**Finding the shear strain between [110] and [001] that gives AlNi (CsCl type) a chosen maximum zone-centre phonon frequency without LO shift**

What shear strain between [110] and [001] brings the maximum zone-centre phonon frequency without LO shift of AlNi (CsCl type) to 292.85 cm⁻¹? We accept anything within 2.00 cm⁻¹ and find it with HSE06 calculations in the unnamed code. The settings we can run are 0, +1.5, +3 and +4.5 %, and those are the only ones available to us.

First we try +3 %. The result is 312.10 cm⁻¹. That is too high, and from one run we can't tell which way to go. So we try +4.5 % as well, which gives 322.74 cm⁻¹. A straight line through the last two runs reaches the target at about +0.3 %. The nearest setting we can use is 0 %, and it gives 291.54 cm⁻¹. This is close enough to 292.85 cm⁻¹, and we can stop after three runs.